Of 15 indium-doped crystals, the aim was to identify one with a change in volume per atom of 1.37 %, to within 0.10 %. The change in volume per atom was obtained with r2SCAN in VASP, candidate by candidate. Values of the distance to the site's neighbours for all candidates came from earlier calculations and are shown below.

<table>
<tr><th>candidate</th><th>crystal structure</th><th>defect</th><th>mean distance to neighbours (Å)</th></tr>
<tr><td>ZrHfO4</td><td>Pban</td><td>In-doped, cell of 24 atoms</td><td>2.11</td></tr>
<tr><td>ZnCd3O4</td><td>P-43m</td><td>In-doped, cell of 32 atoms</td><td>2.08</td></tr>
<tr><td>GaAl3N4</td><td>Pmc2_1</td><td>In-doped, cell of 32 atoms</td><td>2.10</td></tr>
<tr><td>CdO</td><td>rock salt</td><td>In-doped, cell of 32 atoms</td><td>2.24</td></tr>
<tr><td>Al2GaAs3</td><td>Imm2</td><td>In-doped, cell of 30 atoms</td><td>2.61</td></tr>
<tr><td>PtS</td><td>P4_2/mmc</td><td>In-doped, cell of 32 atoms</td><td>2.58</td></tr>
<tr><td>Cd5Te3Se2</td><td>R3m</td><td>In-doped, cell of 30 atoms</td><td>2.88</td></tr>
<tr><td>Si3Sn2C</td><td>P3m1</td><td>In-doped, cell of 24 atoms</td><td>2.65</td></tr>
<tr><td>Ti3Sb</td><td>Pm-3n</td><td>In-doped, cell of 32 atoms</td><td>2.94</td></tr>
<tr><td>V2AlC</td><td>P6_3/mmc</td><td>In-doped, cell of 32 atoms</td><td>2.84</td></tr>
<tr><td>KAlSiO4</td><td>P6_3</td><td>In-doped, cell of 42 atoms</td><td>2.01</td></tr>
<tr><td>Si3Ge</td><td>Pmc2_1</td><td>In-doped, cell of 32 atoms</td><td>2.54</td></tr>
<tr><td>TiRuO4</td><td>Cmmm</td><td>In-doped, cell of 24 atoms</td><td>2.13</td></tr>
<tr><td>RbCdF3</td><td>cubic perovskite</td><td>In-doped, cell of 35 atoms</td><td>2.13</td></tr>
<tr><td>Ti2AlN</td><td>P6_3/mmc</td><td>In-doped, cell of 32 atoms</td><td>2.93</td></tr>
</table>

In selecting candidates, I relied on the trend found earlier for indium-doped crystals: those with a larger distance to the site's neighbours mostly showed a smaller change in volume per atom. Starting with In-doped TiRuO4, the change in volume per atom was found to be 2.92 %. This was too high, so a crystal with a larger distance to the site's neighbours was tried next: In-doped Al2GaAs3, with a distance to the site's neighbours of 2.61 Å. It gave 1.42 %. This crystal met the target within the tolerance, which concluded the search after two runs.